Out of 10 crystals of space group Fm-3m, we want the one with a band gap of 1.65 eV, within 0.07 eV. Calculations use LDA in SIESTA and treat one candidate at a time. Previous calculations have already given the formation energy of all candidates, summarised below.

```
candidate  formation energy (eV/atom)
Ba2MgWO6                      -3.3519
SrNb2PbO6                     -2.9727
Ba2MgWS6                      -1.5926
Ba2MgWSe6                     -1.1260
TaPb2BiO6                     -1.9559
FeW3                           0.1620
KBa2BrO6                      -1.8516
FePb2I6                       -0.5950
CaMoPb2O6                     -2.2214
Sr2ZrPdO6                     -2.8774
```

Earlier results for crystals of space group Fm-3m show that those with a higher formation energy mostly have a smaller band gap. We use this to decide which candidate to try next.

We start with FePb2I6 and obtain 0.00 eV.

The result is below target, so CaMoPb2O6, with a lower formation energy of -2.2214 eV/atom, is next. It gives 1.64 eV.

That makes it the crystal we set out to find.